Calculations with PET-OMat-S, performed in UPET, are used to locate the share of Zn replaced by Hg at which ZnS (zinc blende) has a volume per atom of 20.36 Å³, within 0.30 Å³. Within this study, a crystal can be computed at 0, 25, 50, 75 and 100 % only.

The search begins at 75 %, where the result is 25.10 Å³. The value exceeds the target. Since one point alone gives no direction, a further run follows at 50 %, yielding 23.35 Å³. A straight line through the previous two results meets the target at approximately 7 %. Running at the nearest available setting, 0 %, gives 20.21 Å³. With this result inside the tolerance, the search is complete after three runs.

The table below lists every run described above, in the order in which the runs were carried out.

```
share replaced (%)  volume per atom (Å³)
75                                 25.10
50                                 23.35
0                                  20.21
```